## Searching crystals of four elements for a given formation energy

Among 11 crystals of four elements, which one has a formation energy of -3.12 eV/atom to within 0.10 eV/atom? I find out by calculating candidates one by one with r2SCAN+rVV10, in the unnamed plane-wave code.

I list the volume per atom of each candidate as found in earlier calculations.

| candidate | volume per atom (Å³) |
|---|---|
| Cd2Hg2SeS3 (R3m) | 26.12 |
| Al4B2Sb3N3 (P3m1) | 15.97 |
| Co2NiRuSi8 (Pmmm) | 13.12 |
| HgSnPb4Te6 (P-3m1) | 32.58 |
| Ba2Ti3PbO9 (P-3m1) | 12.45 |
| NbPtSe2S2 (C2/m) | 21.56 |
| ThHfSi2O8 (I-4m2) | 12.03 |
| Ca2NbBiO6 (Amm2) | 20.62 |
| Ba2SiN2Cl2 (C2/m) | 25.83 |
| Zr3SnPb2O9 (P-3m1) | 14.35 |
| NbW2MoTe8 (P-6m2) | 26.08 |

For crystals of four elements, earlier results show that a higher formation energy mostly comes with a larger volume per atom. This guides my choice among the candidates.

I start with Ca2NbBiO6 and obtain -2.58 eV/atom.

To bring the value down I take Al4B2Sb3N3, whose volume per atom of 15.97 Å³ is smaller. It yields -0.08 eV/atom.

The result for Al4B2Sb3N3 moved away from the target, against the rule of thumb, so volume per atom is not all that counts. I continue the search. Since the result lies above the target, I choose a candidate with a smaller volume per atom. It is ThHfSi2O8 (12.03 Å³), and the result is -3.52 eV/atom.

On a straight line through the last two results the target lies at a volume per atom of about 12.49 Å³, so I go to Ba2Ti3PbO9, which comes nearest among the rest at 12.45 Å³. It yields -3.19 eV/atom.

This is the crystal I was looking for.